Suppose we want the Debye temperature of GaAs (zinc blende) to be 239 K, give or take 4 K. What share of Ga replaced by In is needed? Calculations with PET-OMat-S, using UPET, will tell us. Only the following settings are available for the runs: 0, 25, 50, 75 and 100 %.

Our first calculation is at 25 %. The result is 282 K.
The value is too high, but with only one run we do not yet know which direction to take. A second run at 50 % gives 262 K.
Using a linear estimate based on the last two runs, the target should lie at about 79 %. We try 75 %, the nearest available setting, which gives 247 K.
A linear estimate from the last two runs points to about 88 %. The nearest setting we can use is 100 %, and it gives 238 K.
That falls within the tolerance, and the search is complete.